Finding the share of Na replaced by Li at which NaCNO (R3m) attains a chosen mean nearest-neighbour distance

I sought the share of Na replaced by Li at which the mean nearest-neighbour distance of NaCNO (R3m) reaches 1.4610 Å within 0.0040 Å, using PBE calculations in VASP. Calculations can be carried out only at the following settings: 0, 33.3, 66.7 and 100 %.

I started the search at 0 %, which gave 1.5224 Å.

Starting from an extreme setting gave a value that was too high. With every remaining setting on one side, 33.3 % was tried next, and the result was 1.4904 Å.

A straight line through the last two runs reaches the target at about 64 %. The nearest available setting is 66.7 %, which gave 1.4582 Å.

This lies within the tolerance around the target of 1.4610 Å, so I ended the search after three runs.